## Finding a target density among crystals of space group P4/mbm

This search looked among 10 crystals of space group P4/mbm for one with a density of 2.635 g/cm³, within 0.300 g/cm³. Candidates were calculated one after another using PBE in the unnamed plane-wave code. The mean atomic mass was available for all candidates before the search and is shown in the following table.

```
candidate	mean atomic mass (u)
CaH3	10.78
BaCa2P2	55.89
Al2C3	18.00
AlH3	7.50
Al3Ni2	39.67
P	30.97
Li	6.94
Al2Pt	83.01
B3F2	14.09
Ta2Sn3	143.61
```

The choice of the next candidate was guided by earlier results for crystals of space group P4/mbm: in these, a higher mean atomic mass was mostly found together with a higher density.

The search began with Ta2Sn3, whose density came out as 10.906 g/cm³. This was too high, so a crystal with a lower mean atomic mass came next: P, with a mean atomic mass of 30.97 u. It gave 3.284 g/cm³. From the last two results, a straight line pointed to a mean atomic mass of about 21.38 u. The remaining crystal closest to this was Al2C3, with 18.00 u. Its result was 2.759 g/cm³. This was the crystal that had been looked for, and the search ended after three runs.